At which pressure does ZrHfS4 (P-3m1) have a density of 5.327 g/cm³, within 0.020 g/cm³? The calculations below, done with PBE+D3(BJ) in GPAW, answer this. We can only run the calculations at 0, 1, 2 and 4 GPa.

The first setting is 0 GPa. The result is 5.084 g/cm³. The value so far is too low. Since pressure raises the density, the next run was 1 GPa, which gave 5.218 g/cm³.

A linear estimate through the last two runs gives about 1.8 GPa. 2 GPa is the nearest setting there, with 5.330 g/cm³. This lies within the tolerance of the target, which ends the search.